### Finding a target ionisation energy among films with (11-20) faces that contain sulfur

Calculations in the unnamed code with PBEsol give the ionisation energy of one candidate at a time. The search covers 11 films with (11-20) faces that contain sulfur. The target is 5.8 eV, within 0.1 eV.

We start from earlier calculations. They give the following mean nearest-neighbour distance for the candidates.

| candidate | crystal structure | film | mean nearest-neighbour distance (Å) |
|---|---|---|---|
| Be4CdSe2S3(11-20) | R3m | 5.4 Å | 2.1076 |
| Zn5Se2S3(11-20) | R3m | 3.9 Å | 2.2633 |
| GeSnSeS(11-20) | R3m | 4.0 Å | 2.5137 |
| Zn4CdS5(11-20) | R3m | 3.8 Å | 2.2595 |
| Pb3TeSeS(11-20) | P3m1 | 6.5 Å | 2.7666 |
| ZnHgSeS(11-20) | P3m1 | 6.1 Å | 2.3824 |
| In4CdSb4S(11-20) | R3m | 6.8 Å | 2.7142 |
| CsCrS2(11-20) | R-3m | 7.3 Å | 2.5686 |
| Mg2Zn3S5(11-20) | R3m | 7.7 Å | 2.3017 |
| Zn5Te2Se2S(11-20) | R3m | 4.1 Å | 2.3883 |
| Zn3Hg2S5(11-20) | R3m | 7.8 Å | 2.3256 |

For films with (11-20) faces that contain sulfur, earlier results help. When the mean nearest-neighbour distance is larger, the ionisation energy is mostly lower. The choice follows this trend. We start with Mg2Zn3S5(11-20). The result is 6.2 eV. Above target, so the search turns to a larger mean nearest-neighbour distance. Zn5Te2Se2S(11-20) has 2.3883 Å and gives 5.6 eV. Next comes a linear estimate: a mean nearest-neighbour distance of about 2.3594 Å. That points to ZnHgSeS(11-20), whose mean nearest-neighbour distance is 2.3824 Å. It gives 5.8 eV. It meets the tolerance. This crystal is the answer, found after three runs.